Among 10 crystals of three elements, we look for one with a band gap of 2.021 eV, within 0.100 eV, calculating each candidate separately with HSE06 in PySCF. The structures used here come from an earlier relaxation with PBE. Already available for all candidates is the mean atomic mass, shown in the table.

```
candidate  structure  mean atomic mass (u)
ScIn3N4        P-43m                    56
Zn2TeSe         P3m1                    84
LiGaC       P6_3/mmc                    30
ZnCdSe2       Pmc2_1                    84
Al2InP3         P3m1                    44
In4AsP3        P-43m                    78
ScGaN2          P3m1                    36
Si3GeSn4          Cm                    79
TaNb3P4         Pmm2                    73
TiSiO4         F-43m                    23
```

Earlier results for crystals of three elements show that those with a higher mean atomic mass mostly have a smaller band gap. This guides the choice of candidates.

1. Calculating ZnCdSe2 first gives a band gap of 1.460 eV.
2. The value falls short of the target, so the next choice is In4AsP3, whose mean atomic mass is lower at 78 u. Its result is 0.779 eV.
3. Contrary to the rule of thumb, In4AsP3 took the value further from the target. The mean atomic mass is clearly not all that counts, and the search continues. To bring the value up, the search moves to a lower mean atomic mass. With 56 u, ScIn3N4 is chosen, and it gives 1.880 eV.
4. Since the value is too low, we turn to ScGaN2, with a lower mean atomic mass of 36 u. The result is 3.109 eV.
5. Since the value is too high, we turn to Al2InP3, with a higher mean atomic mass of 44 u. The result is 2.022 eV.

The result is close enough to 2.021 eV, so this crystal is the one the search was looking for.